The aim of this search is the biaxial strain in the (100) plane that brings the density of AgO (I4_1/a) to 8.13 g/cm³ within 0.01 g/cm³. All runs use PET-OMAD-S+D3(BJ) in UPET. Runs are possible only at -1.5, 0, +1.5 and +3 %, so the answer has to come from these settings.

At +1.5 % I get 8.07 g/cm³. The value so far was too low. Since stretching a crystal usually lowers its density, I moved to 0 %, on the side this points to, and obtained 8.13 g/cm³. With that, the target of 8.13 g/cm³ is met within the tolerance, after two runs in total.